The task in this entry is to find, among 10 films that contain indium, one whose electron affinity is 3.035 eV within 0.080 eV. Each candidate is calculated separately with LDA in CP2K 2026.2. The structures used here had been relaxed beforehand with PBEsol, not with the method of the calculations themselves.

The following table collects the band gaps of the candidates, taken from earlier calculations.

```
candidate        crystal structure    film  band gap (eV)
Sc3In2N5(110)               I4/mmm   4.5 Å           0.55
In2AsN(11-20)                  R3m   7.7 Å           0.32
La2ScInO6(010)              P2_1/c   5.7 Å           2.86
ScIn2Cu3O6(010)               C2/m   9.8 Å           0.62
ZrInAgTe3(010)              P2_1/m   8.2 Å           0.69
GaIn2As3(100)                I-4m2   4.2 Å           1.09
GaInAsN(11-20)                P3m1   5.6 Å           0.39
GaInP2(100)                 Pmn2_1   4.0 Å           1.90
Cs2InAgF6(110)               Fm-3m  12.7 Å           1.86
Ga5InAs6(010)                   Cm   6.1 Å           0.20
```

In earlier results for films that contain indium, crystals with a larger band gap mostly had a smaller electron affinity. I rely on this when picking the next candidate.

Beginning with In2AsN(11-20), I get 4.635 eV. That is too high, so I turn to a crystal with a larger band gap: Cs2InAgF6(110), whose band gap is 1.86 eV. It gives 4.441 eV. To bring the value down I take La2ScInO6(010), whose band gap of 2.86 eV is larger. It yields 2.370 eV. The value falls short of the target. Next comes GaInP2(100), with a smaller band gap of 1.90 eV, and it gives 3.970 eV. After four runs, I have not found a suitable crystal. The results and the search rule place the band gap of the wanted crystal between 1.90 eV and 2.86 eV, and no candidate left untried lies in that interval. The nearest value I obtained was 2.370 eV, for La2ScInO6(010).